A search is made among 16 crystals that contain bismuth for a minimum direct gap of 0.515 eV, within 0.100 eV. One candidate at a time is calculated, with PBE in VASP 6.6.1.

Known mean nearest-neighbour distance of the candidates, from previous calculations:

```
candidate,structure,mean nearest-neighbour distance (Å)
SrCuBiS3,Cmcm,2.57
BaLiBi,P-62m,3.34
KTaBi2O6,P4mm,2.20
KTi2BiO6,Amm2,2.00
BaCaYBiO6,F-43m,2.30
Mn2BiCl,P-6m2,2.85
RbZr2BiO6,P4/mmm,2.24
Bi2TeS2,I4_1md,2.69
NbBiO4,P2/c,2.01
ScBiO3,R3m,2.07
LaGa2BiO6,P4/mmm,2.11
YbMg2BiSb,P3m1,2.98
TaPb2BiO6,Fm-3m,2.23
YAl2BiO6,R32,2.00
Li3Bi,Fm-3m,2.91
Na3Bi2PS6,P-3m1,2.79
```

Among crystals that contain bismuth, a larger mean nearest-neighbour distance has mostly gone with a smaller minimum direct gap in earlier results. The choice is guided by this.

ScBiO3 is calculated first. Its minimum direct gap comes out as 3.430 eV.

Since the last value exceeds the target, a candidate with a larger mean nearest-neighbour distance is chosen. BaLiBi (3.34 Å) gives 0.481 eV.

The crystal sought has been found.